## Crystals of four elements screened for a target band gap

The aim is to identify, among 12 crystals of four elements, one whose band gap equals 2.2 eV within 0.1 eV. Each candidate is calculated separately in VASP using LDA+U. Relaxation of the crystal structures had been carried out beforehand with PBE.

The table below gives the known mean atomic mass for every candidate.

```
candidate    structure  mean atomic mass (u)
La2AlRuO6         I4/m                 50.19
Ba2ZrTiO6       P4/mmm                 50.97
Ag2Hg2BrCl3       Pmm2                100.40
Ba2Tl2CuO6      I4/mmm                 76.63
KCuTe2H2            Pm                 59.98
Hf2FeCuO6           R3                 57.24
Ba2CuSb2O6      I4/mmm                 61.61
Sr2TiPbO6         Amm2                 52.63
Ca2ZrTiO6       P4/mmm                 31.52
TaNbV2O10         Amm2                 38.27
Sr2ZrTiO6       P4/mmm                 41.03
MgCuPb2O4       P4/mmm                 70.78
```

The search is guided by earlier results for crystals of four elements: in these, a higher mean atomic mass is mostly accompanied by a smaller band gap.

Sr2TiPbO6 is taken as the starting candidate, and its band gap is found to be 0.9 eV. This lies below the target. With its lower mean atomic mass of 31.52 u, Ca2ZrTiO6 is calculated next and gives 2.7 eV. From the last two results, a linear estimate suggests a mean atomic mass of about 37.38 u. The nearest candidate still available is TaNbV2O10, with a mean atomic mass of 38.27 u. It returns 1.6 eV. The search ends here without a match. Judging by the results obtained so far and by the rule that guided the search, the crystal sought should have a mean atomic mass between 31.52 u and 38.27 u, yet none of the candidates not yet computed falls within that interval. The closest value found was that of Ca2ZrTiO6, at 2.7 eV.